The question is which shear strain between [110] and [001] brings the maximum zone-centre phonon frequency without LO shift of BaZrO3 (cubic perovskite) to 512.75 cm⁻¹, with a tolerance of 0.70 cm⁻¹. It is answered with r2SCAN+D3(BJ)-ATM calculations in the unnamed plane-wave code. Results can be obtained for 0, +1.5, +3 and +4.5 %, and for no setting in between or beyond.

A first run at 0 % yields 503.18 cm⁻¹. Starting from an extreme setting gave a value that is too low. That leaves settings on one side only, and the next run, with +1.5 %, gives 507.86 cm⁻¹.

The linear estimate from the last two runs is about +3.1 %. The closest setting that can be run is +3 %, and it gives 512.31 cm⁻¹. The value falls inside the tolerance, which ends the search.